# Screening crystals that contain tantalum by maximum atomic spin moment

There are 9 crystals that contain tantalum to choose from. We want one whose maximum atomic spin moment is 0.58 μB, within 0.03 μB, and we calculate one candidate at a time with PBEsol in Quantum ESPRESSO 7.5.

The mean nearest-neighbour distance of each candidate has been calculated before. These results are collected below.

\begin{tabular}{lr}
\hline
candidate & mean nearest-neighbour distance (Å) \\
\hline
Ta2VMoO6 (R3) & 2.023 \\
TaCrRu2N4 (P3m1) & 2.056 \\
TaVO4 (I-4m2) & 1.974 \\
TiTaO4 (I4\_1md) & 1.989 \\
TaNbV2O8 (C222) & 1.971 \\
TaFe3 (Cu3Au type) & 2.565 \\
Ta2NbVO8 (Pm) & 1.962 \\
Sr2TaRuO6 (P4/mmm) & 2.106 \\
Ba2TaRuO6 (Fm-3m) & 2.164 \\
\hline
\end{tabular}

Earlier results for crystals that contain tantalum show that those with a larger mean nearest-neighbour distance mostly have a smaller maximum atomic spin moment. We use this to guide the choice.

The search opens with TaVO4, whose maximum atomic spin moment turns out to be 1.44 μB. Too high. To bring the value down, we move to a larger mean nearest-neighbour distance. The next candidate is Ba2TaRuO6 with 2.164 Å, and it gives 0.58 μB. This crystal meets the target of 0.58 μB. The search took two runs.